Finding the share of Cu replaced by Ag that gives Cu3Rh (Cmmm) a chosen volume per atom

Suppose we want the volume per atom of Cu3Rh (Cmmm) to be 12.0 Å³, within 0.2 Å³. At which share of Cu replaced by Ag does this happen? We find out through calculations with PBEsol, run in VASP. Only 0, 33.3, 66.7 and 100 % are available as settings for the runs, and any answer must be chosen from among them.

At 33.3 %, the starting point of the search, the result is 13.4 Å³. That lies above the target, and one run alone cannot tell us the direction. A second run at 66.7 % gives 14.6 Å³. Since the result got worse, we go in the opposite direction to 0 % and obtain 12.0 Å³. That result is close enough to the target, 12.0 Å³, and the search ends after three runs.

The following table sums up each run discussed so far, starting with the earliest.

\begin{tabular}{lr}
\hline
share replaced (\%) & volume per atom (Å³) \\
\hline
33.3 & 13.4 \\
66.7 & 14.6 \\
0 & 12.0 \\
\hline
\end{tabular}